The target is a minimum direct gap of 2.72 eV for C (diamond), within 0.02 eV. The setting to vary is thickness of a hydrogen-capped film with (110) faces. Each run uses HSE06@PBE in GPAW 26.7.0. The crystal structures were relaxed beforehand with PBEsol. The settings at which a calculation may be performed are restricted to 5, 10.1, 15.1 and 20.1 Å.

A first calculation at 10.1 Å gives 2.85 eV. This is too high. One run does not show which way to go. So the second run is at 20.1 Å. It gives 2.68 eV.

The target lies between the results at 10.1 Å and 20.1 Å. So the next run is at 15.1 Å, between them. It gives 2.72 eV. The target is met within the tolerance. That ends the search after three runs.